Which of 9 crystals of space group Cm that contain carbon has a shear modulus of 116.32 GPa, within 3.00 GPa? We calculated the shear modulus with GFN1-xTB in tblite, one candidate at a time. The volume per atom of each candidate, known from earlier calculations, is listed in the following table.

```
candidate   volume per atom (Å³)
TaSi3Ge3C                 18.999
HfTaSi8C10                12.012
SiSnC8                     7.885
HfTi5C3N3                  9.809
Si3PbC4                   12.543
Si6Ge4SnC                 21.051
Si5Ge4PbC2                19.609
Si3Ge3SnC                 20.309
Si3SnC4                   11.728
```

Earlier results establish a tendency within crystals of space group Cm that contain carbon: those with a larger volume per atom mostly have a lower shear modulus. The candidates were chosen with this in mind.

The first candidate, Si5Ge4PbC2, gives a shear modulus of 44.71 GPa. Since the result is too low, Si3PbC4, whose volume per atom is smaller at 12.543 Å³, was calculated next, giving 105.95 GPa. Linear estimation from the two most recent results points to a volume per atom of about 11.346 Å³. Among the remaining crystals, Si3SnC4, with 11.728 Å³, is closest and gave 114.86 GPa. The result lies within the tolerance, and this crystal is therefore the one sought.